From a set of 10 crystals of space group Pm that contain sulfur, a crystal with an effective hole mass of 0.53 mₑ, allowing a deviation of 0.01 mₑ, is to be found. Each candidate is calculated individually in VASP at the PBE level. For each candidate, the band gap obtained in earlier calculations is shown below.

```
candidate      band gap (eV)
Mg3Zn5Se7S             1.599
Zn6Be4Te6SeS3          0.524
Sb4Te4SeS              0.301
Zn2Cd2SeS3             0.870
Ga4TeSeS2              1.008
Zn7HgSe4S4             1.011
Cd3HgSeS3              0.444
Zn7HgSe7S              0.632
Mg5ZnSe5S              2.176
Zn6Be4Te6Se3S          0.759
```

For crystals of space group Pm that contain sulfur, it is known from earlier results that a larger band gap is mostly accompanied by a larger effective hole mass. This trend is used to select the next candidate.

1. As the first candidate, Ga4TeSeS2 is calculated, and its effective hole mass comes out as 0.81 mₑ.
2. The last result exceeds the target. A candidate with a smaller band gap is therefore calculated: Sb4Te4SeS (0.301 eV), which yields 0.18 mₑ.
3. From the last two results, a linear estimate points to a band gap of roughly 0.694 eV. Among those left, Zn7HgSe7S is closest with 0.632 eV. It returns 0.24 mₑ.
4. A larger band gap is sought in the next candidate because the last result lies below the target. This leads to Zn2Cd2SeS3, with 0.870 eV, which gives 0.34 mₑ.

The search was ended at this stage. According to the guiding rule and the values computed so far, a band gap between 0.870 eV and 1.008 eV would be required. None of the untried candidates has a band gap in that range. The closest value, 0.34 mₑ, was obtained for Zn2Cd2SeS3.